**Reaching a set volume per atom in TiRu6Mo (P-6m2) by adjusting the biaxial strain in the (11-20) plane**

For TiRu6Mo (P-6m2), the biaxial strain in the (11-20) plane is varied until the volume per atom reaches 13.924 Å³ within 0.020 Å³. Each run is a PET-MAD-S 1.6 calculation in UPET 0.3.1. Results are available for -1.6, -0.8, 0, +0.8 and +1.6 %, and nowhere in between.

First, at +1.6 %: 14.224 Å³. The value so far is too high. Since stretching a crystal usually gives it more volume, the next run uses +0.8 %, which gives 14.108 Å³. A linear estimate from the previous two runs gives about −0.47 %. Next comes −0.8 %, the nearest available setting, with 13.915 Å³. Since this lies within the tolerance of the target, no further runs are needed.

Below is a record of each run described so far, listed in the order in which it was carried out.

```
strain (%)  volume per atom (Å³)
1.6                       14.224
0.8                       14.108
−0.8                      13.915
```